Calculations with r2SCAN, performed in VASP, are used to find the biaxial strain in the (0001) plane at which TaMo (R-3m) has a density of states near the Fermi level of 0.800 states/eV per atom, allowing a deviation of 0.006 states/eV per atom. Calculations are available only at the settings 0, +1.5, +3 and +4.5 %.

The search begins at 0 %, where the result is 0.763 states/eV per atom. The result of the first run, made at an end of the range, is too low. Only settings on one side are left, and +1.5 % comes next, giving 0.782 states/eV per atom. A straight line through the last two runs reaches the target at about +2.9 %. The nearest available setting is +3 %, which gives 0.814 states/eV per atom. Between the neighbouring settings +1.5 % and +3 %, the result passes the target of 0.800 states/eV per atom, but neither setting gives a value within the tolerance. The closest result, 0.814 states/eV per atom, belongs to +3 %. A linear estimate between the two puts the target at about +2.3 %.

All of the runs described so far are collected in the following table in the order in which they were made.

| strain (%) | DOS within 0.2 eV of the Fermi level (states/eV per atom) |
|---|---|
| 0 | 0.763 |
| 1.5 | 0.782 |
| 3 | 0.814 |